I searched 12 crystals that contain zinc for one with an effective electron mass of 0.331 mₑ, allowing 0.030 mₑ either way. The effective electron mass of each candidate came from a separate PBEsol calculation in the unnamed plane-wave code.

From earlier calculations, the minimum direct gap of each candidate is already known:

| candidate | structure | minimum direct gap (eV) |
|---|---|---|
| ZnSiN2 | Pna2_1 | 3.600 |
| TiZn2GeO6 | R3 | 2.939 |
| Zn2SeS | R3m | 1.423 |
| ZnSiN2 | R3m | 0.718 |
| MgZn4O5 | I-4m2 | 1.010 |
| ZnCr2O4 | I4_1/amd | 1.227 |
| CaZnSi2O6 | C2/c | 4.239 |
| Mg2Zn3TeSe4 | R3m | 0.506 |
| Mg3Zn2S5 | I4/mmm | 1.297 |
| ZnS | R3m | 2.113 |
| Mg5ZnO6 | Cm | 2.884 |
| Zn4BeTe2Se3 | Imm2 | 1.203 |

Earlier results for crystals that contain zinc show that those with a larger minimum direct gap mostly have a larger effective electron mass. That gives a sensible way to choose which candidate to try.

The first candidate is CaZnSi2O6, and its effective electron mass comes out at 0.403 mₑ. The value is too high. Going to a smaller minimum direct gap leads to ZnSiN2 (Pna2_1) at 3.600 eV, which gives 0.333 mₑ. This is close enough to the target of 0.331 mₑ, so the search ends here, after two runs.